Search over thickness of a film with (11-20) faces for a target surface energy in InAlN2 (P3m1)

Using UPET 0.3.1 with PET-MAD-S 1.6, we locate the thickness of a film with (11-20) faces at which InAlN2 (P3m1) reaches a surface energy of 1.56 J/m² to within 0.01 J/m². The available settings are limited to 5, 6.6, 8.3 and 9.9 Å.

At 8.3 Å, the first calculation yields 1.54 J/m². The value falls short of the target. To find the direction, we run a second calculation at 9.9 Å, which gives 1.51 J/m².

The value moves away from the target. We therefore turn to 6.6 Å, on the opposite side, and obtain 1.56 J/m². This value is within the tolerance, which ends the search.